The search runs over 15 crystals of space group I4/mmm. The target Young's modulus is 87.3 GPa, within 10.0 GPa. One candidate at a time gets a PBEsol calculation in the unnamed code. Earlier calculations already give the volume per atom for each candidate. The table shows them.

| candidate | volume per atom (Å³) |
|---|---|
| HfH2 | 8.473 |
| Ba2HfSe4 | 30.138 |
| Ru8W | 13.641 |
| ThGeSe | 23.332 |
| Th2BiN2 | 22.572 |
| Cu2AgPt | 13.553 |
| TaNb6 | 17.533 |
| TiW2 | 15.602 |
| InNi2Cu | 12.753 |
| Zr2HfN3 | 11.664 |
| CsAgO | 26.273 |
| YSc2GaN4 | 11.677 |
| ThGeTe | 26.250 |
| HfRu2Si2 | 15.168 |
| Hf4TiN5 | 11.060 |

Here is a rule of thumb for crystals of space group I4/mmm. When the volume per atom is larger, the Young's modulus is mostly lower. Earlier results support this, and we use it to choose.

1. First up is TiW2, which gives 177.6 GPa.
2. Too high. We move to TaNb6, whose volume per atom is larger at 17.533 Å³. That gives 92.2 GPa.

So TaNb6 is the answer. Its value of 92.2 GPa lies within the tolerance.